Using N12 in VASP 6.6.1, I vary the thickness of a film with (11-20) faces until the minimum direct gap of AlInSbAs (P3m1) is 0.771 eV to within 0.060 eV. Geometries: relaxed earlier with HSE06, then kept fixed for these calculations. My runs have to be done at one of 4.3, 8.6, 13 and 17.3 Å.

First setting tried: 17.3 Å. Result: 0.523 eV. My starting point was already at the end of the range, and the result there was too low. That leaves only one direction to go, so the next run was 13 Å, which gave 0.748 eV. Good enough: the result is within tolerance, and I made two runs in total.